### Searching crystals that contain zirconium for a target Young's modulus

Using PET-OMat-S in UPET, we calculate the Young's modulus of 11 crystals that contain zirconium one at a time until we find one that reaches 123.16 GPa within 10.00 GPa. The following table summarises the mean nearest-neighbour distance for all candidates, as obtained in earlier calculations.

```
candidate     structure  mean nearest-neighbour distance (Å)
ZrVNi4             C2/m                                2.490
Zr2W2C3             R3m                                2.196
ZrHf3Ti2N6         C2/m                                2.206
Zr2Ti2Si5Ge3         C2                                2.634
ZrTaCo4Si4         Cmmm                                2.351
Zr2Ti5C3N4          R3m                                2.178
Zr3TaC4            R-3m                                2.306
Zr4CrN5            Immm                                2.222
Zr4Nb2C3N3           Pm                                2.263
Zr3Hf3AlSn           R3                                2.839
ZrTi2N3            Cmcm                                2.136
```

Since earlier results for crystals that contain zirconium mostly pair a larger mean nearest-neighbour distance with a lower Young's modulus, we can use the mean nearest-neighbour distance to steer the search among these candidates.

1. For the first candidate, ZrHf3Ti2N6, the Young's modulus comes to 356.81 GPa.
2. As the last result is too high, we pick Zr2Ti2Si5Ge3, whose mean nearest-neighbour distance of 2.634 Å is larger, and find 203.18 GPa.
3. This is too high, so a crystal with a larger mean nearest-neighbour distance is chosen next: Zr3Hf3AlSn, with a mean nearest-neighbour distance of 2.839 Å. It gives 116.51 GPa.

Since this is within the tolerance of the target, this crystal is the one we were looking for.